## Finding a target electron affinity among films with (010) faces

Which of 12 films with (010) faces has an electron affinity of 1.03 eV, within 0.09 eV? The electron affinity is calculated with PBEsol in CP2K, one candidate at a time. A separate relaxation with r2SCAN gave the crystal structures used here. The band gap of each candidate is known from earlier calculations. The values are listed below.

```
candidate           crystal structure    film  band gap (eV)
NbVO5(010)                         Cm   5.6 Å            1.7
Ga4CdBi4S(010)                    R3m   8.9 Å            0.5
AlGa2InP4(010)                     Cm   3.9 Å            2.0
LiBO2(010)                     P2_1/c   6.6 Å            5.3
HfGeO4(010)                      Cmmm   9.9 Å            0.9
Na3In2CoO6(010)                  C2/m  14.1 Å            0.5
ZnCd2Hg3Te3S3(010)                 Cm  19.5 Å            0.1
Sc4InN5(010)                     Immm   6.8 Å            0.7
Sc2HfGeO7(010)                     Cm   8.8 Å            3.9
HgP4(010)                      P2_1/c  13.0 Å            0.4
ZrHfO4(010)                        Pc  15.7 Å            3.8
MgHf2O5(010)                     Cmcm  10.3 Å            3.5
```

In earlier results for films with (010) faces, the band gap and the electron affinity mostly move in opposite directions. A larger band gap thus points to a smaller electron affinity. This guides the choice. The first candidate is ZrHfO4(010). Its electron affinity comes out at 3.43 eV. This is too high. So a crystal with a larger band gap is next: LiBO2(010), with a band gap of 5.3 eV. It gives 1.06 eV. The crystal matches the target within the tolerance. The search ends.